Using HSE06 in VASP, we calculate the band gap of 11 crystals that contain tellurium one at a time until one reaches 2.14 eV, within 0.09 eV. The structures come from an earlier relaxation with r2SCAN.

The mean atomic mass is known for all candidates. The table collects it.

```
candidate,mean atomic mass (u)
CdPb4Te5 (I4/m),157.9
HgPbTe2 (P4/mmm),165.7
KGaTe2 (I-42d),91.0
MgTe (P4_2/mnm),76.0
CdCu2SnTe4 (Ama2),108.6
Sn4Te3S5 (R3m),84.8
CdAu2GeTe4 (Pmm2),136.2
SnTe (zinc blende),123.2
BeCd5Te4Se2 (P3m1),103.3
B2Te5 (I4/m),94.2
Sn3TeSeS (P3m1),99.1
```

The choice follows a trend seen in earlier results for crystals that contain tellurium. Those with a higher mean atomic mass mostly have a smaller band gap. Our first choice, CdPb4Te5, yields 0.52 eV. That is too low, so we turn to a crystal with a lower mean atomic mass: CdCu2SnTe4, with 108.6 u. It gives 0.45 eV. The value for CdCu2SnTe4 departs from the target, against expectation. We keep in mind that the mean atomic mass is only a guide, and go on. Since the value lies below the target, we move to a lower mean atomic mass and take MgTe, at 76.0 u. It yields 3.24 eV. A straight line through the last two results puts the target at a mean atomic mass of about 88.9 u. Of the candidates left, KGaTe2 comes nearest (91.0 u), and it gives 2.13 eV. So this is the crystal we want. The search takes four runs in total.